The search described here concerns the shear strain between [0001] and [11-20] at which the mean nearest-neighbour distance of Bi3Sb5 (R3m) attains 2.9565 Å, allowing a deviation of 0.0005 Å. It relies on calculations with PET-OMat-S+D3(BJ), run in UPET. Calculations can be performed only at the following settings: 0, +2.25, +4.5 and +6.75 %.

A first calculation is carried out at 0 % and returns 2.9628 Å. Because the initial run employed an extreme setting and its result exceeded the target, the search can continue in one direction only. The setting +4.5 % is taken next and yields 2.9566 Å. The result is therefore close enough to the target of 2.9565 Å, and the search ends after two runs.